The task is to find the pressure that brings the band gap of Ga2InAsP2 (P3m1) to 0.306 eV, within 0.020 eV. Each run is a calculation with PBEsol in Quantum ESPRESSO. The choice of setting is limited. A run can be made at 0, 2, 4 and 6 GPa only.

The first run, at 0 GPa, gives 0.184 eV. The value from the first run is too low. That run used the outermost setting, so nothing lies further in that direction. We therefore turn to 4 GPa, and obtain 0.428 eV. A linear estimate from the last two results points to about 2.0 GPa. We take the closest setting, 2 GPa, and obtain 0.311 eV. That value falls within the tolerance, and the search stops here.